## Searching crystals that contain aluminium for a given bulk modulus

To find which of 9 crystals that contain aluminium reaches a bulk modulus of 119.47 GPa (within 4.00 GPa), I calculated candidates one after the other using SevenNet-0 in SevenNet. Here is the formation energy for each candidate, taken from earlier calculations:

| candidate | structure | formation energy (eV/atom) |
|---|---|---|
| ScAlO3 | R3c | -3.28 |
| Al2Ga3InAs2N4 | Cm | -0.31 |
| Al3SbAs2 | Cm | -0.38 |
| AlGa4PN4 | Imm2 | -0.38 |
| La2YAlO6 | C2/m | -3.35 |
| Al4NiPtIr2 | Pm | -0.87 |
| La2AlInO6 | R-3 | -2.90 |
| Y3Al3In2N8 | Cm | -0.94 |
| CaZrAl2O6 | P4/mmm | -2.93 |

Earlier results for crystals that contain aluminium show that those with a higher formation energy mostly have a lower bulk modulus, so I used that to guide the choice. Starting with La2AlInO6, I got a bulk modulus of 148.24 GPa. The value was above the target. Going to a higher formation energy meant Y3Al3In2N8, at -0.94 eV/atom, which gave 122.09 GPa. Since this is within the tolerance, this crystal is the answer, found after two runs.